Finding the biaxial strain in its plane at which CdMoSeO6 (single layer) reaches a chosen band gap

This section shows how the biaxial strain in its plane needed for a band gap of 3.581 eV in CdMoSeO6 (single layer) can be found by calculation. We accept a deviation of 0.010 eV and use r2SCAN in VASP. Only the settings -3, -1.5, 0, +1.5 and +3 % are available for the calculations.

A first calculation is made at 0 %. The result is 3.765 eV. This is too high. Since a single run does not tell us in which direction to go, we make a second run at +1.5 %, which gives 3.715 eV. Since the last step brought us closer without reaching the target, we continue in the same direction to +3 %. The result is 3.581 eV. The value agrees with the target of 3.581 eV within the tolerance, which concludes the search after three runs.